We search for the strain along [001] under uniaxial stress that brings the transverse strain of HfTiO4 (P2/c) to -0.18 %. The tolerance is 0.02 %. All runs use MACE-MPA-0 in MACE. Calculations can be done for -1, -0.5, +0.5 and +1 % and for no other setting.

A run at +0.5 % comes first. It gives -0.10 %. The current value is too high. The next setting follows from physics, because a crystal that is stretched in one direction usually shrinks across it. We choose +1 %. It yields -0.19 %. This is close enough to the target of -0.18 %. The search is complete. By interpolation, the value would be exactly -0.18 % at about +0.944 %.